We seek the biaxial strain in the (111) plane at which HgSe (zinc blende) has a density of 7.344 g/cm³, within 0.020 g/cm³. The answer comes from PBE calculations in the unnamed code. Only the settings -2.4, -1.2, 0, +1.2 and +2.4 % are available for runs.

First, a run at -2.4 %. It gives 7.788 g/cm³. A value that is too high calls for a change of setting. Since stretching a crystal usually lowers its density, the change went toward -1.2 %. This gave 7.677 g/cm³. The last two runs define a straight line. It meets the target near +2.4 %. The nearest setting we can use is +2.4 %, which gives 7.353 g/cm³. This meets the target of 7.344 g/cm³ within the tolerance. The search ends after three runs.

Each run is listed in the table below, in sequence.

<table>
<tr><th>strain (%)</th><th>density (g/cm³)</th></tr>
<tr><td>-2.4</td><td>7.788</td></tr>
<tr><td>-1.2</td><td>7.677</td></tr>
<tr><td>2.4</td><td>7.353</td></tr>
</table>